Step by step: setting the band gap of BC2N (P222_1) with the strain along [001] under uniaxial stress

For BC2N (P222_1), we want to find the strain along [001] under uniaxial stress at which the band gap comes to 3.16 eV, within 0.01 eV. We answer this with calculations using mBJ in VASP 6.6.1. Before these calculations, the crystal structures had been relaxed with PBEsol. Only the following settings are open to us for calculations: -1, 0, +1 and +2 %. Any answer must come from one of these.

As a starting point we choose 0 %, and the calculation gives 3.28 eV. We are too high so far. A single run does not show which way to go, so a second run at +1 % is needed. It gives 3.39 eV. The last two runs define a straight line, and that line reaches the target near -1.1 %. The closest setting on offer is -1 %. It gives 3.17 eV. That result lies within the tolerance, and we can stop here. The search took three runs.